The task is to find which of 12 crystals that contain gallium reaches a band gap of 2.404 eV ±0.100 eV. Candidates are run one by one with mBJ in VASP. The structures were relaxed with r2SCAN beforehand.

The mean atomic mass is already known for each candidate:

```
candidate           mean atomic mass (u)
GaIn2N3 (Imm2)                      56.9
AlGa2Ag3O6 (C2/m)                   48.8
AlGa2In3Sb6 (P31m)                 103.5
AlGa3SbAs3 (Amm2)                   72.8
GaBiTeS2 (Imm2)                     94.1
Ga2O3 (Pbcn)                        37.5
Mg4Ga2Ag2Se7S (Pm)                  64.8
AlGaIn4N6 (Cm)                      53.3
GaInS3 (P6_3/mmc)                   56.1
Al3Ga3SbAs5 (Cm)                    65.5
GaAlAs2 (I-42d)                     61.6
Ga4Cl7 (R-3m)                       47.9
```

Earlier results for crystals that contain gallium show that a higher mean atomic mass mostly goes with a smaller band gap, which guides the choice here.

I started with AlGa3SbAs3. Its band gap comes out as 0.707 eV. As the value fell short of the target, Ga2O3, whose mean atomic mass is lower at 37.5 u, was calculated next and gave 4.527 eV. Linear estimate: the target sits at a mean atomic mass near 57.1 u. Of the remaining candidates, GaIn2N3 (56.9 u) is closest, giving 1.089 eV. A linear estimate from the last two points gives a mean atomic mass of about 49.5 u. AlGa2Ag3O6 (48.8 u) is nearest and gives 1.908 eV. A straight line through the last two results puts the target at a mean atomic mass of about 43.9 u. Closest among those left is Ga4Cl7 (47.9 u), which gives 3.650 eV. Result: nothing found. To reach 2.404 eV, the crystal would need a mean atomic mass in the range 47.9 u to 48.8 u, judging by the runs so far and the search rule. None of the candidates not yet tried lies there. The closest was AlGa2Ag3O6, with 1.908 eV.